## Search over biaxial strain in the (001) plane for a target band gap of ScAlN2 (P4/mmm)

The aim is to find the biaxial strain in the (001) plane at which ScAlN2 (P4/mmm) has a band gap of 1.842 eV, within 0.004 eV. Each run is an HSE06 calculation in PySCF. The crystal structures had been relaxed beforehand with r2SCAN. The available settings are 0, +1.2, +2.4 and +3.6 %, and runs at any other setting are not possible.

The first run, at +2.4 %, gives 1.872 eV. The value is too high, and a single point gives no direction. A second run at +3.6 % gives 1.894 eV. A linear estimate from the last two runs puts the target near +0.8 %. The next run is at +1.2 %, the closest setting available, and gives 1.843 eV. This matches the target within tolerance. Three runs in total.